### Crystals that contain vanadium: a search by effective hole mass

In this exercise I search 15 crystals that contain vanadium for an effective hole mass of 1.5 mₑ, within 0.1 mₑ, calculating one candidate at a time with r2SCAN in VASP 6.6.1. Earlier calculations give the minimum direct gap for each candidate, as listed here.

| candidate | structure | minimum direct gap (eV) |
|---|---|---|
| Cs2BaV4O12 | P4/mmm | 3.083 |
| Ta3VSe10 | Amm2 | 0.478 |
| YVSe4 | I4_1/amd | 0.654 |
| VFeBi | half-Heusler | 1.204 |
| V2ZnO6 | C2/m | 2.532 |
| LuVSe4 | I4_1/amd | 0.619 |
| Y2VPO8 | I-4m2 | 3.372 |
| VBiSe4 | Cmcm | 0.736 |
| YVNi2Sn2 | R3m | 0.819 |
| Li7VO6 | R3 | 2.152 |
| NbVMoO8 | Cm | 1.900 |
| V2MoO8 | Cmm2 | 1.598 |
| TaVS5 | P2_1/m | 1.078 |
| MgV2O6 | C2/m | 3.055 |
| YVO4 | I4_1/amd | 3.300 |

For crystals that contain vanadium, a larger minimum direct gap has mostly gone with a larger effective hole mass in earlier results, and this guides my choice.

I start with YVO4. The calculation gives 4.2 mₑ.

The result is above the target. I therefore choose TaVS5, with a smaller minimum direct gap of 1.078 eV, and get 1.5 mₑ.

With this result I have found the crystal I was looking for.